**Finding the biaxial strain in the (010) plane that gives CuAsS (Pnma) the wanted strain normal to the plane**

We want to find the biaxial strain in the (010) plane at which CuAsS (Pnma) has a strain normal to the plane of 0.99 %, within 0.09 %. The runs are done with PET-OMAD-S in UPET 0.3.1. Keep in mind that calculations are available only at -1, -0.5, +0.5 and +1 %, so the answer has to be one of these settings.

Starting at +0.5 %, we find -0.39 %.

So far the result is too low. Recall that a crystal that is stretched in a plane usually gets thinner across it. Following that, we try -1 % next and obtain 0.97 %. The result lies within the tolerance, and we are done.